The question here is at which share of Pb replaced by Si the heat capacity at 300 K of Mg2Pb (antifluorite) reaches 23.3 J/(K·mol of atoms), within 0.1 J/(K·mol of atoms). Calculations with PBEsol in VASP are used to answer it. Calculations are available only at the following settings: 0, 25, 50, 75 and 100 %.

Starting at 100 %, the result is 22.9 J/(K·mol of atoms).
The opening run was placed at the edge of the range of settings. Its result fell short of the target, which leaves only the settings on one side to explore. Moving to 75 % gives 23.3 J/(K·mol of atoms).
The result lies within the tolerance of the target value, so no further runs are needed.